For CsCdF3 (cubic perovskite), the question is which biaxial strain in the (001) plane yields a minimum optical phonon frequency of 79.09 cm⁻¹, within 0.50 cm⁻¹. The answer is sought through PBEsol calculations performed with VASP. Calculations are available only at the following settings: -2, -1, 0, +1 and +2 %.

Starting at -2 %, the value obtained is 81.13 cm⁻¹.

An extreme setting was used for the first run, and the resulting value exceeded the target. The remaining settings all lie on one side of it. Of these, -1 % came next and gave 79.28 cm⁻¹.

The value is sufficiently close to the target of 79.09 cm⁻¹, and the search is complete after two runs.